For PbTe (rock salt), which biaxial strain in the (001) plane gives a band gap of 1.58 eV within 0.01 eV? Calculations with TASK in GPAW 26.7.0 answer this. The input structures had already been relaxed using PBEsol. Results can be obtained only for -1, -0.5, 0, +0.5 and +1 %.

We begin at -0.5 % and get 1.54 eV. The result falls short. A second setting is needed to see the slope. At 0 % we get 1.58 eV. That meets the target of 1.58 eV within the tolerance. No further runs are needed.